### Biaxial strain in the (001) plane as a control on the minimum direct gap of LiAlO2 (P4_12_12)

Our target is a minimum direct gap of 4.67 eV for LiAlO2 (P4_12_12), within 0.01 eV. We vary the biaxial strain in the (001) plane and calculate each setting with PBEsol in Quantum ESPRESSO 7.5. We restrict the search to -0.5, 0, +0.5 and +1 %, since these are the only settings at which a run is possible.

Our first setting is 0 %. It gives 4.64 eV. That is too low, and one run does not show which way to go, so we try +0.5 %. It gives 4.61 eV. A linear estimate from the last two runs points to about -0.50 %. We run at -0.5 %, the closest setting we have, and get 4.67 eV. This result meets the target within the tolerance, and the search ends.